### Target ionisation energy for ZrHfS4 (single layer): search over biaxial strain in its plane

The question for ZrHfS4 (single layer) is which biaxial strain in its plane gives an ionisation energy of 6.334 eV within 0.010 eV. Runs with PBEsol in GPAW settle it. Only the settings -1, 0, +1 and +2 % can be computed, and the search is restricted to them.

A first run at +1 % yields 6.413 eV. This is too high, and one run does not show which way to go. A second run at +2 % gives 6.480 eV. The straight line through the last two results meets the target at roughly −0.2 %. Running at the nearest setting, 0 %, gives 6.339 eV. This is within the tolerance, so the search stops here.